At which strain along [100] under uniaxial stress does the volume per atom of Y2ScAlGaN5 (Cm) come to 11.72 Å³, within 0.01 Å³? Calculations with PBEsol in VASP answer this. Only the settings -1.5, -0.75, 0, +0.75 and +1.5 % can be run.

The search starts at -0.75 %, which gives 11.68 Å³. The current value is too low. Since stretching a crystal usually gives it more volume, the next run uses +0.75 %. It gives 11.77 Å³. From a straight line through the two latest results, the target falls at roughly -0.08 %. The closest available setting is 0 %. It yields 11.72 Å³. This satisfies the tolerance, so no further runs are needed. Total: three runs.